### Searching among crystals that contain molybdenum for a wanted longitudinal speed of sound

Here we search 13 crystals that contain molybdenum for one with a longitudinal speed of sound of 7.75 km/s, with a tolerance of 0.10 km/s. Each step is an r2SCAN calculation in VASP for a single candidate. Each candidate's mean atomic mass is known in advance and appears in the table.

\begin{tabular}{lrr}
\hline
candidate & structure & mean atomic mass (u) \\
\hline
NbW4Mo & C2/m & 154.04 \\
W3Mo & Fm-3m & 161.87 \\
ZrMoCN & P4/mmm & 53.30 \\
MoN & WC type & 54.98 \\
ZrMoSi & Pnma & 71.75 \\
Ni2Mo & Immm & 71.11 \\
Mo3P2C & R32 & 60.30 \\
Ba2TiMoO6 & Fm-3m & 51.45 \\
MoSi2 & I4/mmm & 50.71 \\
TaMoC2 & P4/mmm & 75.23 \\
AgPtW3Mo3 & Pmmm & 142.79 \\
MoO3 & P4/nmm & 35.99 \\
MoP & WC type & 63.46 \\
\hline
\end{tabular}

Earlier results tell us something helpful about crystals that contain molybdenum: those with a higher mean atomic mass mostly have a lower longitudinal speed of sound. We let this guide the search.

1. Our first calculation is for MoP, with a result of 7.63 km/s.
2. Too low. The next candidate should have a lower mean atomic mass, so we take MoN, at 54.98 u, and get 8.22 km/s.
3. A linear estimate from the last two results suggests a mean atomic mass of about 61.74 u. Among the crystals still left, Mo3P2C is nearest, at 60.30 u. Its result is 7.69 km/s.

We are now close enough to the target of 7.75 km/s, and this crystal is the one we wanted.